Step by step: choosing the strain along [0001] under uniaxial stress for a wanted Fermi velocity in Lu (hcp)

The task: find the strain along [0001] under uniaxial stress at which Lu (hcp) has a Fermi velocity of 2.980 ×10⁵ m/s, give or take 0.020 ×10⁵ m/s. Calculations with r2SCAN, run in the unnamed plane-wave code, will answer it. For this question, the allowed settings are -2, -1, 0, +1 and +2 %. A run at any other setting is not possible.

The first calculation, at -1 %, gives 3.177 ×10⁵ m/s. That is too high. With only one run, we do not yet know which way to go, so a second run is made at -2 %. It gives 3.279 ×10⁵ m/s.

From the last two runs, a linear estimate puts the target at roughly +0.9 %. We take +1 %, the nearest available setting, and obtain 2.992 ×10⁵ m/s. Since this lies within the tolerance, no further runs are needed.